The aim is to find the biaxial strain in the (001) plane at which the mean nearest-neighbour distance of Ir (fcc) reaches 2.719 Å, within 0.001 Å. This is determined with MEAM calculations in LAMMPS. Runs are available at -3, -1.5, 0, +1.5 and +3 % and at no intermediate or further settings.

The run at 0 % is the first and gives 2.715 Å. It is known that stretching a crystal usually moves its atoms apart. With the current value too low, this points to +1.5 % as the next setting. The run gave 2.719 Å. This is sufficiently close to the target of 2.719 Å, so the search ends after two runs.